# Target effective electron mass in crystals that contain zinc

The task is to find, among 11 crystals that contain zinc, one with an effective electron mass of 0.066 mₑ, within 0.010 mₑ. Candidates are calculated one by one with TASK in GPAW 26.7.0. Before these calculations, the structures had been relaxed with PBE.

For each candidate, the minimum direct gap is known from earlier calculations. The table shows these values.

| candidate | minimum direct gap (eV) |
|---|---|
| Zn2CdSeS2 (P3m1) | 1.954 |
| ZnPbTeSe (R3m) | 2.199 |
| ZnHgS2 (P6_3mc) | 1.548 |
| Zn3CdO4 (Cm) | 1.543 |
| CaZnAsI (Pmm2) | 2.934 |
| ZnHgSe2 (P6_3mc) | 0.865 |
| ZnHgTeSe (R3m) | 0.430 |
| ZnBeSe2 (I-42d) | 4.030 |
| Zn2HgSeS2 (P3m1) | 0.683 |
| ZnSnO3 (R3c) | 2.430 |
| ZnBeS2 (I-42d) | 4.421 |

For crystals that contain zinc, minimum direct gap and effective electron mass mostly rise together in earlier results. A larger minimum direct gap thus points to a larger effective electron mass. This rule is limited to crystals that contain zinc.

1. The first candidate is Zn3CdO4. Its effective electron mass comes out at 0.220 mₑ.
2. Since the result is too high, the next choice is ZnHgTeSe, with a smaller minimum direct gap of 0.430 eV. The calculation gives 0.065 mₑ.

This is within the tolerance. The search is complete.